The aim here is to find the share of C replaced by B at which MgCN2 (P6_3/mmc) has a lattice parameter a of 3.2542 Å, give or take 0.0009 Å. Each run uses r2SCAN in the unnamed code. Runs can be done only at 0, 5.56, 12.5 and 25 %, and at no other settings.

At 0 %, the first result is 3.2625 Å. Run one used an extreme setting, and its value was too high. That leaves settings on one side only, and 5.56 % comes next, giving 3.2592 Å. Drawing a straight line through the last two results puts the target near 14.0 %. We run the nearest available setting, 12.5 %, and get 3.2536 Å. Close enough to 3.2542 Å, so no further runs are needed.